The question is at which strain along [001] under uniaxial stress the volume per atom of Al5GaN6 (Cm) reaches 10.923 Å³, within 0.008 Å³. Calculations with PBE in VASP 6.6.1 are used to answer it. Calculations are available only at -1, 0, +1 and +2 %.

A first run at +1 % gives 10.872 Å³.

Because stretching a crystal usually gives it more volume, the search can respond to a value that is too low in a definite way. It continues with +2 %. That run gives 10.926 Å³.

This lies within the tolerance of the target, and the search ends.

An interpolation between the runs places the exact value of 10.923 Å³ near +1.94 %.